We search 14 crystals of three elements for one with a mean nearest-neighbour distance of 1.6227 Å, give or take 0.0300 Å, running MACE-MPA-0 in MACE 0.3.16 for one candidate at a time.

For guidance we list the known mean atomic mass of each candidate:

```
candidate  structure  mean atomic mass (u)
CaCoO2        P4/mmm                  32.8
BaPdSe3     P6_3/mmc                  96.1
Al3InAs4          Cm                  61.9
SiSn3O8         Immm                  42.7
Mg2HgS3         P3m1                  57.6
TiAlIr2       P4/mmm                 114.8
LaYS3           P3m1                  64.8
CuBS2          I-42d                  34.6
CdP2O6          C2/c                  30.0
Co3PdSi8        Cmmm                  42.3
Hf2SiC          R-3m                  99.3
MgCu5O6         P3m1                  36.5
Fe9AuSn2        Cmmm                  78.1
Fe3NiP2       Pmn2_1                  48.0
```

Earlier results for crystals of three elements show that those with a higher mean atomic mass mostly have a larger mean nearest-neighbour distance. This guides the choice of candidates.

Starting candidate Mg2HgS3. Result: 2.4969 Å.

The result lies above the target. Next is CaCoO2, whose mean atomic mass is lower (32.8 u), and it yields 2.1030 Å.

Above target, so a lower mean atomic mass is next: CdP2O6 (30.0 u) gives 1.6060 Å.

This crystal fits 1.6227 Å, so the search closes after three runs.